Screening crystals that contain germanium by band gap

Among 11 crystals that contain germanium, I want one whose band gap is 5.516 eV, within 0.200 eV. I run PBE0@PBE in GPAW 26.7.0, one candidate after another. All structures had been relaxed with LDA first.

The table gives the known mean atomic mass of every candidate.

```
candidate   structure  mean atomic mass (u)
Mg2SiGeN4          Pc                  25.7
GeO2         P4_2/mnm                  34.9
Mg4Si3GeN8         P1                  22.9
Ge3N4           I-43d                  39.1
Hg2GeSe4          I-4                 112.8
Ge3N4           Fd-3m                  39.1
SiGeSe2S2          P1                  53.8
SiGe3Se4S4         P1                  57.5
Ge2N2O         Cmc2_1                  37.9
Si3Ge            P3m1                  39.2
Ge2TeS             Cm                  76.2
```

I rely on a trend seen in earlier results for crystals that contain germanium: a higher mean atomic mass usually means a smaller band gap.

1. Si3Ge comes first. It gives 1.511 eV.
2. Too low a result was obtained, and the next candidate, Mg4Si3GeN8, was picked for its lower mean atomic mass of 22.9 u. Its result is 6.022 eV.
3. A straight line through the last two results puts the target at a mean atomic mass of about 24.7 u. Of those left, Mg2SiGeN4 comes nearest, at 25.7 u. It gives 5.753 eV.
4. That is above the target. Next is GeO2, with a higher mean atomic mass of 34.9 u. Result: 4.508 eV.

The search did not find the crystal. I expect its mean atomic mass to be between 25.7 u and 34.9 u, given the results so far and the rule that guided the search. No untried candidate lies in that window. The nearest was Mg2SiGeN4, at 5.753 eV.